To find the share of K replaced by Na that gives KInTe2 (I4/mcm) an effective hole mass of 0.51 mₑ (within 0.01 mₑ), I ran VASP with r2SCAN at several settings. The calculations can only be done at 0, 25, 50, 75 and 100 %, so those are the values to pick from.

I began with a run at 25 %. It came out at 0.60 mₑ. That was above the target, and one run can't show the direction. A second run at 0 % gave 0.64 mₑ. A linear estimate from the last two runs puts the target near 81 %. I used 75 %, the closest setting available. The result was 0.55 mₑ. Right direction, not far enough. I moved on to 100 %, and got 0.52 mₑ. This lies within the tolerance of the target. The search took four runs.

The table below lists every run in order.

| share replaced (%) | hole mass (mₑ) |
|---|---|
| 25 | 0.60 |
| 0 | 0.64 |
| 75 | 0.55 |
| 100 | 0.52 |